## Screening crystals that contain yttrium for a given band gap

Which of 10 crystals that contain yttrium has a band gap of 0.894 eV, within 0.100 eV? The band gap is calculated for one candidate at a time with PBEsol in VASP.

The candidates and their formation energies, as found in earlier calculations, are these:

| candidate | formation energy (eV/atom) |
|---|---|
| YZr3B8 (P6/mmm) | −0.96 |
| Y4HfTi3O14 (R-3m) | −3.52 |
| YSc4AlIn2N8 (C2/m) | −1.31 |
| Y3Mg2Sn (P-3m1) | −0.38 |
| Y2Br3N (Ibam) | −1.98 |
| SrYGa8 (C2/m) | −0.42 |
| YNb (CsCl type) | 0.59 |
| Y2AsPO8 (I-4m2) | −2.81 |
| YPd2Sn (Heusler) | −0.90 |
| YScIn2N4 (R3m) | −0.90 |

Earlier results for crystals that contain yttrium show that those with a higher formation energy mostly have a smaller band gap. This guides the choice among the candidates.

Starting with SrYGa8, we obtain a band gap of 0.000 eV.

To raise the result, we choose YZr3B8, whose formation energy of −0.96 eV/atom is lower. The calculation gives 0.000 eV.

The result is below the target. We turn to Y2Br3N, whose formation energy is lower at −1.98 eV/atom, and obtain 2.731 eV.

The last two results, joined by a straight line, reach the target at a formation energy of about −1.29 eV/atom. Next comes YSc4AlIn2N8, the closest left at −1.31 eV/atom, which gives 1.074 eV.

No crystal meeting the condition was found in four runs. Taken together with the guiding rule, the results narrow the wanted formation energy to the interval between −1.31 eV/atom and −0.96 eV/atom. The untried candidates all lie outside it, so the search ends. The closest value obtained was 1.074 eV, for YSc4AlIn2N8.